Here I determine the biaxial strain in the (001) plane at which Ta3NbO10 (Pm) reaches a minimum direct gap of 2.743 eV, within 0.020 eV, by calculation with LDA in the unnamed plane-wave code. I can only carry out calculations at -1.6, -0.8, 0, +0.8 and +1.6 % and at no other setting.

My first calculation is at -1.6 %, and the result is 2.344 eV. I began with the setting at the end of the range. The value there is too low, so the remaining candidates all lie on one side, and I continue with -0.8 %, which gives 2.459 eV. I draw a straight line through the last two results. It meets the target near +1.18 %, so I run at +0.8 %, the closest setting, and get 2.667 eV. The straight line through the last two runs crosses the target at about +1.38 %. I therefore calculate at +1.6 %, the nearest setting, which yields 2.736 eV. The result lies within the tolerance, and I end the search.